Which biaxial strain in the (0001) plane gives the band gap we want for HfAsI (P3m1)

For HfAsI (P3m1) we search for the biaxial strain in the (0001) plane that gives a band gap of 0.92 eV within 0.02 eV. Each run is a WC calculation in GPAW. Before these calculations, all structures had been relaxed with PBE+D3(BJ). Calculations can be done at -2, -1, 0, +1 and +2 %, and at no other setting.

A first calculation at -1 % yields 1.03 eV.

That is too high, and a single run does not tell us which way to go, so we make a second run at 0 %. It gives 1.15 eV.

Drawing a straight line through the last two points puts the target near -1.9 %. So we go to -2 %, which gives 0.91 eV.

This is close enough to the target of 0.92 eV, and the search stops after three runs.